The question: at which biaxial strain in the (001) plane does the strain normal to the plane of Si3Ge5Sn2 (I-4m2) reach 2.72 %, within 0.30 %? Calculations with MACE-MPA-0 in MACE 0.3.16 answer it. Only the settings -2.4, -1.2, +1.2 and +2.4 % are open to us.

At +1.2 %, the first run yields -1.35 %.

At this point the value is too low. A known fact helps here: a crystal that is stretched in a plane usually gets thinner across it. It points the search toward -1.2 %. The value for -1.2 % is 1.43 %.

Draw a straight line through the last two results. It meets the target near -2.3 %. We run the nearest setting, -2.4 %, and get 2.90 %.

The target was 2.72 %. This result lies within the tolerance, so we stop after three runs.